Target: a strain normal to the plane of −0.661 % for ZnCu2O4 (I4_1/a), with a tolerance of 0.200 %. We vary the biaxial strain in the (110) plane and calculate each case with PBEsol in the unnamed plane-wave code. Any run has to use one of -1, -0.5, +0.5 and +1 %. Settings in between are not available.

The first calculation is at +1 %, and it gives −1.504 %. The value so far is too low. Since a crystal that is stretched in a plane usually gets thinner across it, the next setting to try is −0.5 %, and it gives 0.762 %. A linear estimate through the last two runs points to about +0.44 %. We run the nearest setting, +0.5 %, and obtain −0.751 %. This is close enough to −0.661 %, within the tolerance. The search ends after three runs.